Finding the pressure that gives Ni2SiGe (Heusler) the wanted Fermi velocity

For Ni2SiGe (Heusler), we search for the pressure that gives a Fermi velocity of 6.398 ×10⁵ m/s, with a tolerance of 0.020 ×10⁵ m/s. The calculations use rev-vdW-DF2 in CP2K 2026.2. The available settings are 0, 4, 8 and 12 GPa. Nothing in between can be computed.

The first setting is 0 GPa, which gives 6.164 ×10⁵ m/s. The first run used the setting at one end of the range, and its result was too low. That leaves only the settings on one side, so the next run uses 4 GPa, which gives 6.276 ×10⁵ m/s.

A linear estimate from the last two runs points to about 8.4 GPa. We take 8 GPa, the closest available setting, and get 6.398 ×10⁵ m/s. The result lies within the tolerance, which completes the search.

All runs from this page are collected below, in the order in which they were done.

\begin{tabular}{lr}
\hline
pressure (GPa) & mean Fermi velocity (×10⁵ m/s) \\
\hline
0 & 6.164 \\
4 & 6.276 \\
8 & 6.398 \\
\hline
\end{tabular}